At which share of O replaced by N does the lattice parameter a of ZrTaPb2O6 (P4/mmm) come to 5.7386 Å, within 0.0020 Å? We answer this with LDA calculations in SIESTA. Calculations are available only at 0, 4.17, 8.33 and 16.67 %.

Starting at 16.67 %, we obtain 5.7115 Å.
At the extreme setting the first result was too low, which leaves settings on one side only. The next run, at 4.17 %, gave 5.7395 Å.
The result meets the target of 5.7386 Å within the tolerance, ending the search after two runs.
Between the runs, interpolation gives about 4.57 % for a value of exactly 5.7386 Å.